# Screening crystals of three elements by density

The question is which of 14 crystals of three elements has a density of 7.22 g/cm³, to within 0.30 g/cm³. The density is calculated for one candidate at a time with GPAW at the r2SCAN level. For each candidate, the mean atomic mass is available beforehand, as shown below.

```json
[
  {"candidate": "Al3Cu2Ir", "structure": "Cmmm", "mean atomic mass (u)": 66.71},
  {"candidate": "MgTi2Ga", "structure": "I-4m2", "mean atomic mass (u)": 47.44},
  {"candidate": "In2AsP", "structure": "P3m1", "mean atomic mass (u)": 83.88},
  {"candidate": "Li2TiAl", "structure": "Heusler", "mean atomic mass (u)": 22.18},
  {"candidate": "AlCoAg", "structure": "P3m1", "mean atomic mass (u)": 64.59},
  {"candidate": "InFeO3", "structure": "R3c", "mean atomic mass (u)": 43.73},
  {"candidate": "SnPb2C", "structure": "P3m1", "mean atomic mass (u)": 136.28},
  {"candidate": "CdHgS2", "structure": "P3m1", "mean atomic mass (u)": 94.28},
  {"candidate": "MoAsP", "structure": "Cm", "mean atomic mass (u)": 67.28},
  {"candidate": "Li2CO3", "structure": "C2/m", "mean atomic mass (u)": 12.31},
  {"candidate": "BaAlPb", "structure": "P-6m2", "mean atomic mass (u)": 123.84},
  {"candidate": "GeSn3Se4", "structure": "R3m", "mean atomic mass (u)": 93.08},
  {"candidate": "NiAu2Sn", "structure": "Heusler", "mean atomic mass (u)": 142.84},
  {"candidate": "Al2CoPt", "structure": "Heusler", "mean atomic mass (u)": 76.99}
]
```

The choice is guided by earlier results for crystals of three elements, in which the density is mostly higher where the mean atomic mass is higher. The first candidate is Li2CO3, whose density comes out at 2.30 g/cm³. This is too low, so a crystal with a higher mean atomic mass is taken next: Al2CoPt, whose mean atomic mass is 76.99 u. It gives 9.69 g/cm³. A linear estimate places the target at a mean atomic mass of about 55.37 u, and the remaining candidate nearest to it is MgTi2Ga, whose mean atomic mass is 47.44 u. Its result is 4.61 g/cm³. A straight line through the last two results puts the target at a mean atomic mass of about 62.62 u. Of the remaining candidates, AlCoAg comes nearest (64.59 u), and it gives 7.46 g/cm³. This is the crystal that was looked for, and no further candidates need be examined.